## Which of the films that contain tin has the ionisation energy we need

Here is how I searched 10 films that contain tin for an ionisation energy of 4.583 eV, to within 0.100 eV. Each candidate was calculated separately with revTPSS in VASP 6.6.1. The atomic positions and cells were taken from a prior r2SCAN relaxation.

I already had the band gap of every candidate from previous calculations, listed below.

```
candidate         crystal structure    film  band gap (eV)
HfSnO4(110)                  I4_1md   9.7 Å           2.58
Sn3TeSe2(11-20)               P-3m1   4.4 Å           1.16
Mg3SnPb2Se6(010)               C2/m  18.5 Å           0.49
SnPb2Se3(11-20)               P-3m1   4.3 Å           1.39
SnO2(001)                  P4_2/mnm   8.0 Å           0.71
Cs2SnCl6(111)                 Fm-3m   6.2 Å           3.29
GeSnO4(100)                 P-42_1m   9.2 Å           1.88
TiSnS4(110)                    Imma   7.5 Å           0.74
SnPb2Te2Se(100)                Imm2   8.9 Å           0.59
Sn3Te2Se(11-20)               P-3m1   8.7 Å           0.70
```

I chose with one rule in mind: for films that contain tin, earlier results show the band gap and the ionisation energy mostly rise together, so a larger band gap points to a higher ionisation energy.

I began with Cs2SnCl6(111) and found an ionisation energy of 6.877 eV.

That was too high. I tried GeSnO4(100) next, with a band gap of 1.88 eV, which is smaller, and found 7.949 eV.

This didn't follow the rule: GeSnO4(100) took me further from the target. Evidently band gap doesn't decide everything, so I continued. Being too high, the value called for a crystal with a smaller band gap. Mg3SnPb2Se6(010), at 0.49 eV, was chosen and gave 3.995 eV.

Following a straight line through the last two results, the target lies at a band gap of about 0.70 eV. The nearest crystal left is Sn3Te2Se(11-20) (0.70 eV), and its result was 4.574 eV.

That makes this the crystal I was after, matching 4.583 eV closely enough.